## Finding the biaxial strain in the (001) plane at which CaSe (rock salt) reaches a target band gap

This workflow looks for the biaxial strain in the (001) plane that brings the band gap of CaSe (rock salt) to 3.11 eV, allowing a deviation of 0.01 eV, and answers the question with HSE06 calculations in PySCF. The structures used here were relaxed beforehand with PBEsol, a separate method from the one used for the properties. The available settings are -1.2, 0, +1.2 and +2.4 %, and runs at any other setting are not possible.

A first calculation at 0 % yields 3.01 eV. The value lies below the target. Since one run alone does not reveal the direction, a second run is made at -1.2 %, which gives 2.95 eV.

A straight line through the last two runs reaches the target at about +2.0 %. The nearest available setting is +2.4 %, which gives 3.10 eV. With this, the target of 3.11 eV is met within the tolerance, and no further runs are needed.

All of these runs are collected in the following table, in the sequence in which they were carried out.

```
strain (%),band gap (eV)
0,3.01
-1.2,2.95
2.4,3.10
```